Search among crystals that contain rhodium for a specified mean nearest-neighbour distance

This section describes a search among 8 crystals that contain rhodium for a mean nearest-neighbour distance of 2.706 Å (tolerance 0.007 Å). Candidates were calculated sequentially with SevenNet-l3i5+D3(BJ) in SevenNet 0.13.0.

Known values of mean atomic mass for the candidates are collected in the table below.

| candidate | mean atomic mass (u) |
|---|---|
| HfRhP (half-Heusler) | 104.1 |
| HfRhBi (half-Heusler) | 163.5 |
| HfRhSb (half-Heusler) | 134.4 |
| NbRhGe (half-Heusler) | 89.5 |
| NbRhSn (half-Heusler) | 104.8 |
| TaRhO4 (I4_1md) | 58.0 |
| NbRhPb (half-Heusler) | 134.3 |
| NbRhSi (half-Heusler) | 74.6 |

Previous results for crystals that contain rhodium show a general tendency for the mean nearest-neighbour distance to be larger when the mean atomic mass is higher, and candidates were chosen with this in mind.

The first candidate is NbRhSn, for which the mean nearest-neighbour distance comes out at 2.668 Å. The result is under the target, so we moved to NbRhPb, a crystal with a higher mean atomic mass (134.3 u). Its value is 2.701 Å. This crystal is therefore the one sought, and the search ends here.